We search for the share of Ag replaced by Fe that sets the volume per atom of Ag (fcc) to 12.6 Å³ within 0.2 Å³. Each run uses PBEsol in VASP. Calculations are available only at 0, 25, 50 and 75 %.

The initial setting is 25 %. It yields 15.7 Å³. This value is too high. One run does not show the direction, so we try 0 %. It gives 16.6 Å³. The change moved away from the target. The next run is on the opposite side, at 75 %. This yields 12.6 Å³. This is within the tolerance, so no further run is needed.

The runs described above are collected below in the order performed.

<table>
<tr><th>share replaced (%)</th><th>volume per atom (Å³)</th></tr>
<tr><td>25</td><td>15.7</td></tr>
<tr><td>0</td><td>16.6</td></tr>
<tr><td>75</td><td>12.6</td></tr>
</table>